### Mean nearest-neighbour distance of TiSi (Cmmm) against pressure, aiming for a target value

For TiSi (Cmmm), at which pressure does the mean nearest-neighbour distance come to 2.629 Å within 0.002 Å? This is settled by r2SCAN calculations in VASP. For reference, the available settings are 0, 2.5, 5 and 7.5 GPa, and no others.

The first run, at 0 GPa, gives 2.640 Å. Current result too high. Physically, pressure usually brings the atoms closer together. That points towards 5 GPa, which returns 2.619 Å. The last two runs, joined by a straight line, point to roughly 2.6 GPa. Running at 2.5 GPa, the nearest available, gives 2.629 Å. That is within the tolerance of the target, so the search stops here after three runs.